I ask at which share of Zn replaced by Mg the lattice parameter b of Zn4SeS3 (Pmm2) reaches 7.823 Å, within 0.020 Å, and answer it with PET-OMat-S calculations in UPET 0.3.1. Only the settings 0, 25, 50 and 75 % are open to calculation.

A first calculation at 25 % yields 7.894 Å. Too high. To find the direction I need a second point, and at 0 % I obtain 7.810 Å. This result lies close enough to 7.823 Å, and the search ends after two runs.